### Which of the crystals that contain aluminium has the wanted elastic constant C44

We look for a crystal with an elastic constant C44 of 61.6 GPa, allowing 4.0 GPa. There are 13 candidates, all crystals that contain aluminium. The calculations use PBEsol in Quantum ESPRESSO 7.5, one candidate at a time.

The table below gives the formation energy for each candidate. The values come from earlier calculations.

```
candidate     structure  formation energy (eV/atom)
Sc3AlN4           Pm-3m                     -1.8078
ScAlAg2         Heusler                     -0.3756
BaAlSiH            P3m1                     -0.4799
YScAl2N4            R3m                     -1.5230
AlInCu2O4         P-3m1                     -1.5542
Al4As3P           P-43m                     -0.4679
MgZrAlIr          F-43m                     -0.6416
Al5GaN6            P31m                     -1.3475
LiAlSn     half-Heusler                     -0.1977
AlGaB2N4            R3m                     -0.8337
Al3BAs2P2          P3m1                     -0.2714
AlInP2            P-4m2                     -0.3842
Al4PN3             P3m1                     -1.0315
```

The rule for crystals that contain aluminium is simple. A higher formation energy mostly comes with a lower elastic constant C44. So formation energy guides the search. Al5GaN6 is calculated first. Its elastic constant C44 is 105.7 GPa. Above the target. The next candidate, MgZrAlIr, has a higher formation energy of -0.6416 eV/atom. It gives 101.9 GPa. The value is too high. A higher formation energy should help, so we try LiAlSn (-0.1977 eV/atom). It gives 39.7 GPa. A straight line through the last two results puts the target at a formation energy of about -0.3540 eV/atom. Of those left, ScAlAg2 comes nearest, with -0.3756 eV/atom. It gives 59.8 GPa. This crystal matches the target. The search ends.